### Which of the point defects in crystals that contain arsenic has the wanted change in volume per atom

Problem: find a crystal among 11 point defects in crystals that contain arsenic with a change in volume per atom of -5.4 %, within 0.1 %. Method: calculate the change in volume per atom with PBEsol in VASP, candidate by candidate. From earlier calculations we know the distance to the site's neighbours of each candidate. These values are collected below.

| candidate | crystal structure | defect | mean distance to neighbours (Å) |
|---|---|---|---|
| AlGaAsP | P3m1 | In-doped, cell of 32 atoms | 2.5420 |
| Na5Cd2As3 | I4/mmm | 20% Ba | 3.3767 |
| InAs | wurtzite | 25% Si | 2.4870 |
| Li4Zn4As3P | P-43m | Ag-doped, cell of 24 atoms | 2.5882 |
| Ga2AsP | P3m1 | In-doped, cell of 36 atoms | 2.5714 |
| CdGeAs2 | I-42d | Sn-doped, cell of 32 atoms | 2.6925 |
| AlGaIn2As4 | I-4 | Sn-doped, cell of 32 atoms | 2.6372 |
| In5As2P3 | R3m | Sb-doped, cell of 30 atoms | 2.7616 |
| BaPd2AsP | P4/mmm | 25% S | 2.5584 |
| CsRbSiAs2 | Ima2 | Se-doped, cell of 30 atoms | 2.5121 |
| Al4Sb3As | P-43m | Te-doped, cell of 32 atoms | 2.7367 |

For point defects in crystals that contain arsenic, earlier results show that distance to the site's neighbours and change in volume per atom mostly rise together: a larger distance to the site's neighbours usually means a larger change in volume per atom. The choice follows from this. The search starts with Te-doped Al4Sb3As, which gives 0.3 %. Too high. A smaller distance to the site's neighbours should help, so the next candidate is InAs with 25% Si, with a distance to the site's neighbours of 2.4870 Å. It gives -5.4 %. The result for InAs with 25% Si, -5.4 %, lies within the allowed range around -5.4 %. The search took two runs.